Our question: which of 10 crystals of space group I-4 that contain oxygen has a transverse speed of sound of 2.750 km/s, within 0.060 km/s? We calculate the transverse speed of sound for one candidate at a time, with PET-OMat-S in UPET.

Each candidate's mean nearest-neighbour distance is known from earlier calculations. The table lists them.

| candidate | mean nearest-neighbour distance (Å) |
|---|---|
| BAsO4 | 1.521 |
| LiMnAsO4 | 1.822 |
| VCu4O4 | 1.914 |
| LiZnPO4 | 1.685 |
| Ba2WMoO8 | 1.968 |
| WMoPb2O8 | 1.947 |
| ZnCdNi4O8 | 1.948 |
| BeSO4 | 1.507 |
| LuV2BiO8 | 1.862 |
| Li4VO4 | 1.856 |

Here a rule from crystals of space group I-4 that contain oxygen helps. As the mean nearest-neighbour distance goes up, the transverse speed of sound mostly goes down in these crystals. We choose accordingly.

1. Our first calculation is for VCu4O4. It gives 2.009 km/s.
2. Since the value is too low, a crystal with a smaller mean nearest-neighbour distance is chosen next. This is LiZnPO4, with 1.685 Å, and it gives 2.948 km/s.
3. Too high, so the next pick has a larger mean nearest-neighbour distance. That is Li4VO4, at 1.856 Å, and it comes out at 3.162 km/s.
4. Li4VO4 did not behave as the rule of thumb predicts. Its result lies further from the target. So more than the mean nearest-neighbour distance is at play. On to the next step. Since the value exceeds the target, the next candidate should have a larger mean nearest-neighbour distance. This is LuV2BiO8, at 1.862 Å, which yields 2.756 km/s.

This is close enough. LuV2BiO8, with 2.756 km/s, meets the target. We needed four runs.